Among 10 crystals of space group P3m1 that contain nitrogen, we look for one with a band gap of 1.23 eV within 0.07 eV. The band gap is calculated for one candidate at a time with LAK in VASP. The geometries used here come from an earlier relaxation with LDA. The mean atomic mass is available for all candidates and appears in the following table.

| candidate | mean atomic mass (u) |
|---|---|
| GaAlN2 | 31.2 |
| ZrHfTaN3 | 82.1 |
| GaB2PN2 | 25.1 |
| GaInN2 | 53.1 |
| AlGaIn4P3N3 | 57.6 |
| InAlN2 | 42.5 |
| GaB2SbN2 | 40.2 |
| HfTiTaN3 | 74.9 |
| AlGaAs4P3N3 | 44.3 |
| Ga7InN8 | 44.7 |

Among crystals of space group P3m1 that contain nitrogen, a higher mean atomic mass mostly goes with a smaller band gap. This is known from earlier results. We use it to choose the next candidate.

Starting with AlGaIn4P3N3, the result is 0.00 eV.

Too low a result calls for a lower mean atomic mass. The candidate GaB2SbN2, at 40.2 u, gives 0.00 eV.

Since the value is too low, GaB2PN2 is taken next for its lower mean atomic mass of 25.1 u. The result is 1.19 eV.

This crystal meets the target within the tolerance. The search is complete.